We searched for the share of O replaced by F that brings the lattice parameter a of RuWO5 (Amm2) to 3.7140 Å within 0.0020 Å, using LDA in SIESTA. No setting other than 0, 5, 10 and 20 % can be run.

Starting at 5 %, we obtain 3.7073 Å.

Since the value is too low and one run leaves the direction open, we test 0 % and get 3.7133 Å. This lies close enough to the target of 3.7140 Å, and the search is complete after two runs.